Calculations (PET-OMAD-S, UPET 0.3.1) are used to find at which biaxial strain in the (010) plane the volume per atom of WMo3N4 (P2/m) equals 10.066 Å³, to within 0.030 Å³. Only the settings -1.2, 0, +1.2 and +2.4 % are available for calculation.

A first run at +1.2 % gives 9.971 Å³.

Result so far: too low. It is known that stretching a crystal usually gives it more volume. Accordingly, +2.4 % was run next and gave 10.131 Å³. The search ends without a match. +1.2 % and +2.4 % are adjacent settings whose results bracket the target of 10.066 Å³, yet both fall outside the tolerance. +2.4 % comes closest, at 10.131 Å³. Linear interpolation between them gives about +1.9 % for the target.